**AlGa3P4 (P-43m): adjusting the share of Ga replaced by B to reach a given mean nearest-neighbour distance**

Our question concerns AlGa3P4 (P-43m): what share of Ga replaced by B brings its mean nearest-neighbour distance to 2.375 Å, give or take 0.020 Å? To find out, we run PBE calculations in CP2K. The set of possible settings is fixed: runs can be made at 0, 33.3, 66.7 and 100 %, but not at any other value.

A first run at 100 % gives a value of 2.064 Å. Run one took an extreme setting and fell short. Settings on one side are all that is left. Trying 33.3 % gives 2.179 Å. The last step went in the right direction but not far enough, so we go on to 0 %, which gives 2.384 Å. That meets the target of 2.375 Å: at 0 % the value is 2.384 Å, and the search ends after three runs.